### Screening of crystals that contain gallium for a specified minimum direct gap

This memo sets out a search among 11 crystals that contain gallium for a minimum direct gap of 0.29 eV within 0.07 eV, calculating one candidate at a time with PBEsol+D3(BJ) in VASP 6.6.1. Structural relaxation was carried out separately, with PBEsol, prior to these calculations.

The candidates and their known mean atomic masses are listed below.

| candidate | structure | mean atomic mass (u) |
|---|---|---|
| Ga5InN6 | Cm | 45.62 |
| AlGa4N5 | R3m | 37.59 |
| GaAlP2 | P3m1 | 39.66 |
| LiGaS2 | P2_1 | 35.20 |
| AlGa4Sb5 | R3m | 91.47 |
| MgGa2GeN4 | I-4 | 36.55 |
| GaAlAs2 | Pmc2_1 | 61.64 |
| AlGaInP3 | P3m1 | 50.74 |
| GaAs | zinc blende | 72.32 |
| AlGa4P5 | R3m | 46.07 |
| AlGa4As5 | R3m | 68.05 |

For crystals that contain gallium, previous results indicate that the minimum direct gap is mostly smaller where the mean atomic mass is higher. The choice of the next candidate follows this trend. Starting with LiGaS2, the minimum direct gap comes out at 2.38 eV. The value exceeds the target. We therefore moved to AlGa4Sb5, whose mean atomic mass is higher at 91.47 u, and obtained 0.16 eV. Next comes GaAs, chosen for its lower mean atomic mass of 72.32 u because the last result was too low, and it yields 0.31 eV. This crystal fits the target, and the search stops here.